Determination of the biaxial strain in the (001) plane at which Sr2HfTiO6 (I4/m) attains a prescribed mean nearest-neighbour distance

At which biaxial strain in the (001) plane does the mean nearest-neighbour distance of Sr2HfTiO6 (I4/m) come to 2.1196 Å, within 0.0007 Å? Calculations with CHGNet 0.3.0, carried out in the chgnet package, are used to answer this. Only the settings -1.5, -1, -0.5 and 0 % are available for the runs.

Starting at 0 %, the calculation gives 2.1243 Å. The result so far is too high, and since stretching a crystal usually moves its atoms apart, the setting -0.5 % is the appropriate next step. It gives 2.1196 Å. This lies within the tolerance of the target value, and no further runs are needed.